Among 10 crystals of space group R3m, one with a minimum direct gap of 3.40 eV is sought. The tolerance is 0.10 eV. Candidates are calculated one after another with PBE in GPAW 26.7.0. A prior relaxation with PBEsol provided the structures for these calculations.

The table below lists the known mean atomic mass of each candidate.

| candidate | mean atomic mass (u) |
|---|---|
| MgAlGa3CdO8 | 35.8 |
| ScBiO3 | 60.4 |
| LaTlAsCl | 113.4 |
| CsLiTaNbO6 | 51.0 |
| ZnPbSeS | 95.9 |
| Sn4TeS7 | 68.9 |
| YAgSeO | 72.9 |
| HgPbSeS | 129.7 |
| ZrHfGe2O6 | 51.1 |
| Sc2CdO4 | 38.0 |

The choice of candidates is guided by earlier results. For crystals of space group R3m, those with a higher mean atomic mass mostly have a smaller minimum direct gap.

Candidate 1 is HgPbSeS, with a minimum direct gap of 0.86 eV. The target is higher than this. A lower mean atomic mass is needed. ScBiO3, with 60.4 u, yields 3.41 eV. The result matches the target of 3.40 eV within the tolerance. The search ends with this crystal.